Which of these 11 crystals that contain phosphorus has a shear modulus of 38 GPa, within 2 GPa? To answer that, the candidates were calculated one at a time with GFN1-xTB in tblite 0.8.0.

From earlier calculations, the mean nearest-neighbour distance of each candidate is already known:

```
candidate,structure,mean nearest-neighbour distance (Å)
Al5As2P3,Imm2,2.3867
Ga2In3P5,R3m,2.4930
Al4SbAs2P,P-42m,2.4040
Al2AsP,Ima2,2.3869
AlB3PN3,Cm,1.5835
B4P3N,P6_3mc,1.7545
Al4GaInB2P8,Pm,2.2471
Al7AsP6,Cm,2.3946
AlGaIn2P4,Cm,2.4353
Ga6As4PN,Cm,2.3356
Al3In2AsP4,R3m,2.4183
```

The choice is guided by earlier results for crystals that contain phosphorus: in those, a larger mean nearest-neighbour distance mostly came with a lower shear modulus.

I started with Ga2In3P5, which gives 30 GPa.

Too low, so the next choice is a crystal whose mean nearest-neighbour distance is smaller. That is Al3In2AsP4, at 2.4183 Å, and it comes out at 27 GPa.

This time the rule of thumb failed: Al3In2AsP4 ended up further from the target. Clearly there is more to it than the mean nearest-neighbour distance, but the search continues. Since the value falls short, the next candidate is Ga6As4PN, whose mean nearest-neighbour distance of 2.3356 Å is smaller. The result is 33 GPa.

A linear estimate from the last two runs gives a mean nearest-neighbour distance of roughly 2.2667 Å. The nearest crystal still available is Al4GaInB2P8 (2.2471 Å), with a result of 39 GPa.

This is close enough to the target of 38 GPa, so the search ends here, after four runs.